### Finding the biaxial strain in the (0001) plane that sets the volume per atom of NbSi5C6 (P3m1)

At which biaxial strain in the (0001) plane does the volume per atom of NbSi5C6 (P3m1) reach 11.437 Å³, within 0.030 Å³? We answer this with PET-OMat-S calculations in UPET. Calculations exist for -1.6, -0.8, 0, +0.8 and +1.6 % and for no other settings.

The first run, at 0 %, gives 11.131 Å³.

The value so far is too low. Since stretching a crystal usually gives it more volume, the next setting is +0.8 %. It gives 11.270 Å³.

A straight line through the last two points gives about +1.76 %. The nearest available setting is +1.6 %. It yields 11.421 Å³.

This lies within the tolerance of the target. The search took three runs.

The runs appear below in the order in which they were done.

```
strain (%)  volume per atom (Å³)
0                         11.131
0.8                       11.270
1.6                       11.421
```